## Screening crystals of two elements by volume per atom: a guide for beginners

Our question is which of 11 crystals of two elements has a volume per atom of 15.5 Å³, allowing a tolerance of 0.6 Å³. We calculate the volume per atom with BLYP+D3(BJ) in GPAW 26.7.0, one candidate after another.

We already know the mean atomic mass for all candidates, and it is listed below.

```
candidate  structure  mean atomic mass (u)
HfO2        fluorite                  70.2
YSb        rock salt                 105.3
LiCl       rock salt                  21.2
TaS2       CdI2 type                  81.7
PtSe2      CdI2 type                 117.7
TaSe2      CdI2 type                 113.0
MoS2           P-3m1                  53.4
CdSe        wurtzite                  95.7
HfC        rock salt                  95.3
SnO2          rutile                  50.2
ZrS        rock salt                  61.6
```

To choose among the candidates, we rely on earlier results for crystals of two elements. In those, a higher mean atomic mass has mostly been accompanied by a larger volume per atom.

For CdSe, the first candidate, the result is 28.5 Å³. To bring the value down toward the target, we pick a crystal with a lower mean atomic mass, namely LiCl with 21.2 u. It yields 15.5 Å³. So this is the crystal we were looking for, with a result close enough to 15.5 Å³. The search took two runs.